## Which pressure sets the density of SmHfSi (I4/mmm) to a given value

For SmHfSi (I4/mmm), I searched for the pressure that gives a density of 8.77 g/cm³ within 0.02 g/cm³, using MACE-MPA-0 in MACE 0.3.16. Only 0, 2, 3 and 4 GPa can be run, and nothing in between.

I began at 0 GPa and got 8.55 g/cm³.

Current result: too low. Pressure raises the density, so the correction points one way, and 2 GPa is the next run. It gives 8.77 g/cm³. That is close enough to 8.77 g/cm³ to be within the tolerance, so no further runs are needed.